At which biaxial strain in the (11-20) plane does the volume per atom of BaO (NiAs type) reach 19.75 Å³, within 0.02 Å³? This is answered by calculations with r2SCAN+rVV10 in VASP 6.6.1. Only the settings -2.4, -1.6, -0.8 and 0 % can be computed.

The search starts at -0.8 %. The result there is 20.06 Å³. So far the value is too high. It is known that stretching a crystal usually gives it more volume. The search therefore moves to -1.6 %, with the result 19.89 Å³. A straight line through the last two runs reaches the target at about -2.26 %. The nearest available setting is -2.4 %, which gives 19.74 Å³. The result lies within the tolerance of the target value, and the search stops after three runs.